Among 8 crystals of space group R3, one with a band gap of 2.0 eV is sought. The tolerance is 0.2 eV. Calculations run one by one with GPAW 26.7.0 and LDA.

Earlier calculations give the formation energy of each candidate. The table lists these values.

```
candidate,formation energy (eV/atom)
MgZnGe2O6,-2.214
MgZnSi2O6,-2.808
HfPbBi2O6,-2.073
MgZnSn2O6,-2.152
Ag2BiPO6,-1.156
La2SnPbO6,-2.665
Mg2HfTiO6,-3.396
SiGe7,0.123
```

The choice of candidate follows a rule for crystals of space group R3. In earlier results, a higher formation energy mostly came with a smaller band gap.

The search starts with Ag2BiPO6. The result is 0.0 eV. The result falls short. Next comes MgZnGe2O6, with a lower formation energy of -2.214 eV/atom. The calculation gives 3.2 eV. The last two results, joined by a straight line, suggest a formation energy of about -1.817 eV/atom. Among those left, HfPbBi2O6 (-2.073 eV/atom) is closest, and it gives 2.0 eV. This result meets the target of 2.0 eV. The search ends with this crystal.